## Finding the strain along [0001] under uniaxial stress that gives PtSn2SeS5 (P3m1) a target density

At which strain along [0001] under uniaxial stress does the density of PtSn2SeS5 (P3m1) come to 5.849 g/cm³, within 0.005 g/cm³? This is determined here with PET-OMat-S+D3(BJ) calculations carried out in UPET. The calculations are possible at the settings -1, -0.5, 0, +0.5 and +1 % and at no others.

At 0 %, the first run gives a value of 5.882 g/cm³. So far the value is too high. Since stretching a crystal usually lowers its density, the next setting should lie on the side that corrects this, and +1 % was chosen. It gave 5.829 g/cm³.

The last two runs define a straight line that crosses the target at about +0.62 %. Of the available settings, +0.5 % is closest, and it yields 5.851 g/cm³. The value now agrees with the target of 5.849 g/cm³ within the tolerance, and the search is complete after three runs.